On the biaxial strain in its plane required for a given mean nearest-neighbour distance of WMoSe4 (single layer)

The aim is to find the biaxial strain in its plane at which the mean nearest-neighbour distance of WMoSe4 (single layer) equals 2.5250 Å, within a tolerance of 0.0009 Å. The calculations use PBEsol in GPAW. The set of settings at which calculations were possible is limited to 0, +1, +2 and +3 %.

The starting point is +3 %, for which the calculation returns 2.5374 Å. The search has so far produced a value that is too high. As stretching a crystal usually moves its atoms apart, the next run is made at +2 %, which returns 2.5309 Å. Drawing a straight line through the two most recent results suggests about +1.1 %. The run is therefore made at +1 %, the nearest available setting, and yields 2.5247 Å. This lies within the tolerance around the target of 2.5250 Å, and the search ends after three runs.